The question is which strain along [010] under uniaxial stress gives WMoTe4 (Cm) a density of 8.59 g/cm³, to within 0.01 g/cm³. I answered it with rev-vdW-DF2 calculations in VASP. Runs are only available at -1.6, -0.8, 0, +0.8 and +1.6 %.

The first run, at 0 %, gives 8.55 g/cm³. The value is too low, and since stretching a crystal usually lowers its density, the next run uses -0.8 %. It gives 8.58 g/cm³. That meets the target of 8.59 g/cm³ within the tolerance, so no further runs are needed.